This section seeks the shear strain between [11-20] and [1-100] that brings the minimum direct gap of Zn5Se2S3 (R3m) to 1.32 eV within 0.01 eV, using a series of PBEsol calculations in VASP. The set of settings at which calculations were possible is limited to 0, +1.5, +3 and +4.5 %.

At 0 %, the initial run yields 1.41 eV. A value that is too high at an extreme setting leaves only one direction open. Accordingly, +3 % was examined next, and it gave 1.32 eV. This lies within the tolerance around the target of 1.32 eV, and the search ends after two runs.